We want to find the biaxial strain in the (001) plane at which the in-plane stress of NiPtGe2 (P2_1/m) reaches 1.427 GPa, within 0.300 GPa. To answer this, we run calculations with SCAN in VASP 6.6.1. For this question, the available settings are -1, -0.5, +0.5 and +1 %, and we cannot compute any values in between.

The first run, at -1 %, gives -2.888 GPa.

So far the result is too low. We know that more stretching needs more tensile stress. This points to +0.5 %, which yields 1.261 GPa.

This meets the target of 1.427 GPa within the tolerance, and the search finishes after two runs.